Al2Sn (Immm): the pressure required for a specified lattice parameter c

The aim was to find the pressure at which the lattice parameter c of Al2Sn (Immm) reached 9.6926 Å within 0.0200 Å. This was determined from PET-OMAD-S calculations in UPET 0.3.1. The grid of settings comprised 0, 1, 2, 3 and 4 GPa only.

The first run, at 0 GPa, gave 9.9507 Å. The run so far had given a value that was too high. The next setting, 2 GPa, was taken on the side indicated because pressure usually shortens the lattice parameters. It yielded 9.7800 Å. The straight line through the previous two runs crossed the target at about 3.0 GPa. At 3 GPa, the setting nearest to this, the value was 9.7058 Å. This was within the tolerance, and the search ended.